Using WC in SIESTA 5.4.2, we seek the thickness of a film with (100) faces for which the density of states near the Fermi level of TaReSi4 (C2/m) comes to 0.57 states/eV per atom, allowing a tolerance of 0.03 states/eV per atom. Before these calculations, the structures had been relaxed with PBE. Only the settings 4, 7.9, 11.9 and 15.8 Å were available for the calculations, and any answer must be drawn from them.

The search opens with a run at 15.8 Å, which gives 0.37 states/eV per atom.

With the first run at a limit of the range and its value too low, the search could move in one direction only. It turned next to 7.9 Å, and the result was 0.57 states/eV per atom.

The result falls within the tolerance, which ends the search after two runs.